The aim is to find, among 10 crystals that contain lithium, a crystal whose bulk modulus is 47 GPa within 2 GPa. Each candidate is calculated in turn with PBE+D3(BJ) in GPAW 26.7.0.

Earlier calculations supply the volume per atom for all candidates, which are listed here.

```
candidate  structure  volume per atom (Å³)
LiBeP         P4/nmm                12.307
Li2Be2CS        P4mm                 9.864
LiBr       rock salt                19.523
LiCl       rock salt                15.943
LiI        rock salt                25.212
LiBiSCl2        Cmcm                21.365
BaLiBi         P-62m                32.517
LiBiCl4         C2/m                25.375
Li5GaTeN2     P4/mmm                15.127
Li2Be2SeC       P4mm                10.703
```

Among crystals that contain lithium, a larger volume per atom mostly goes with a lower bulk modulus, according to earlier results. The choice of candidate follows this. Calculated first, LiCl gives a bulk modulus of 40 GPa. That lies below the target. Choosing a smaller volume per atom leads to LiBeP, at 12.307 Å³, which gives 71 GPa. A straight line through the last two results puts the target at a volume per atom of about 15.122 Å³. Of those left, Li5GaTeN2 comes nearest (15.127 Å³), and it gives 46 GPa. This crystal meets the target within the tolerance, which ends the search.